# Finding the thickness of a film with (100) faces that sets the mean nearest-neighbour distance of Hf3Ti2N5 (C2/m)

Goal: find the thickness of a film with (100) faces that gives Hf3Ti2N5 (C2/m) a mean nearest-neighbour distance of 2.12 Å, to within 0.01 Å. Each run is a PBE calculation in the unnamed plane-wave code. The available settings are 4.5, 9.1, 13.6 and 18.2 Å. No other settings can be run.

At 18.2 Å, the first run gives 2.14 Å. After a first run at the end of the range that came out too high, only one direction is left. 9.1 Å gives 2.09 Å. Between 9.1 Å and 18.2 Å the value crosses the target. The next run, at 13.6 Å, gives 2.12 Å. This lies within the tolerance of the target. The search took three runs.